Suppose we need the density of CsSnI3 (cubic perovskite) to be 4.337 g/cm³, to within 0.005 g/cm³. At which strain along [001] under uniaxial stress does that happen? Calculations with r2SCAN+SOC in the unnamed code can tell us. For this question, the allowed settings are -1.6, -0.8, 0, +0.8 and +1.6 %. A run at any other setting is not possible.

As a first run, we take +0.8 %. This gives 4.284 g/cm³.

So far the value is too low. Since stretching a crystal usually lowers its density, the next setting should lie on the side this points to, so we try 0 %. It gives 4.311 g/cm³.

From the last two runs, a linear estimate puts the target at roughly -0.77 %. We take -0.8 %, the nearest available setting, and obtain 4.338 g/cm³.

We are now within the tolerance, which ends the search after three runs.